### Screening of crystals of space group R-3m by maximum zone-centre phonon frequency without LO shift

The aim is to identify which of 12 crystals of space group R-3m has a maximum zone-centre phonon frequency without LO shift of 347.84 cm⁻¹ within 20.00 cm⁻¹. Candidates are calculated one after another with SevenNet-0 in SevenNet.

The bulk modulus of each candidate, known from earlier calculations, is listed below.

| candidate | bulk modulus (GPa) |
|---|---|
| Pd3GePb2 | 87.41 |
| Ca2Hg3Si | 43.08 |
| Zr3NbO8 | 217.59 |
| Zr3HfO8 | 228.80 |
| Mn5Al2 | 121.57 |
| Al4CoAgRu2 | 165.32 |
| Ba4ZnCdSn2 | 20.11 |
| Nb2Co3Mo | 219.13 |
| In2PTe | 45.63 |
| Co3Sn2Te2 | 116.57 |
| Zr2Hf3N5 | 271.43 |
| LiSbSe2 | 37.94 |

Candidates are selected using a trend found in earlier results for crystals of space group R-3m: those with a higher bulk modulus mostly have a higher maximum zone-centre phonon frequency without LO shift.

1. The first candidate is Zr3NbO8, for which a maximum zone-centre phonon frequency without LO shift of 497.17 cm⁻¹ is obtained.
2. The last result exceeds the target. A candidate with a lower bulk modulus is therefore calculated: Mn5Al2 (121.57 GPa), which yields 340.71 cm⁻¹.

The target is thereby met within the tolerance, and this crystal is taken as the one looked for.